Calculations with PET-MAD-S 1.6 in UPET were made, one candidate at a time, to find which of 13 crystals of space group Pmm2 reached a density of 10.78 g/cm³, within 0.30 g/cm³. The table below gives the mean atomic mass of every candidate, which was known beforehand.

| candidate | mean atomic mass (u) |
|---|---|
| HfTiTa2N4 | 80.54 |
| AlBSbP | 47.63 |
| AlGaIn2As4 | 78.25 |
| Nb2WMo | 116.40 |
| ZrSiGe2O6 | 36.06 |
| VWCN | 65.20 |
| Ta2Nb2TeC2S | 91.42 |
| Ta2O5 | 63.13 |
| PbSnS2 | 97.51 |
| In2Ag3Au3 | 143.02 |
| NbMo3C2N2 | 54.10 |
| AgAu3 | 174.69 |
| Zr3Ta3Sn2 | 131.74 |

In selecting candidates, I relied on the trend found earlier for crystals of space group Pmm2: those with a higher mean atomic mass mostly showed a higher density.

The first candidate was AlGaIn2As4, whose density came out as 5.09 g/cm³.

This was too low, so a crystal with a higher mean atomic mass was tried next: In2Ag3Au3, with a mean atomic mass of 143.02 u. It gave 12.55 g/cm³.

A linear estimate from the last two results put the target near a mean atomic mass of 127.65 u. The closest remaining candidate was Zr3Ta3Sn2 (131.74 u), which gave 10.79 g/cm³.

This was the crystal that had been sought, and the search ended there.